This search covers 11 films that contain antimony. The target is a surface energy of 0.44 J/m², within 0.03 J/m², calculated with r2SCAN in VASP for one candidate at a time.

The mean nearest-neighbour distance of every candidate is known from previous calculations and is tabulated as follows.

| candidate | crystal structure | film | mean nearest-neighbour distance (Å) |
|---|---|---|---|
| InAlSb2(11-20) | P3m1 | 4.5 Å | 2.669 |
| Al2SbP(11-20) | R3m | 12.4 Å | 2.428 |
| CdSb(010) | Pbca | 4.1 Å | 2.782 |
| Al2GaSb3(11-20) | P3m1 | 4.3 Å | 2.613 |
| In2Ni3Sb2(001) | C2/m | 5.0 Å | 2.549 |
| AlIn2SbAs2(100) | Imm2 | 4.3 Å | 2.539 |
| CsSbF6(11-20) | R-3 | 3.8 Å | 2.039 |
| Ge2Sb2Te5(010) | Cm | 9.0 Å | 2.787 |
| CaZrNi2Sb2(11-20) | R3m | 4.3 Å | 2.495 |
| AlGa2Sb2As(11-20) | P3m1 | 8.5 Å | 2.545 |
| B5Sb2AsP2(11-20) | R3m | 3.4 Å | 1.950 |

For films that contain antimony, previous results indicate that the surface energy is mostly lower where the mean nearest-neighbour distance is larger. Candidates are chosen accordingly.

The calculation for AlGa2Sb2As(11-20), the first candidate, gives a surface energy of 0.56 J/m². The value lies above the target. The next candidate has a larger mean nearest-neighbour distance: InAlSb2(11-20), at 2.669 Å, which gives 0.42 J/m². The crystal therefore meets the requirement, and the search stops after two runs.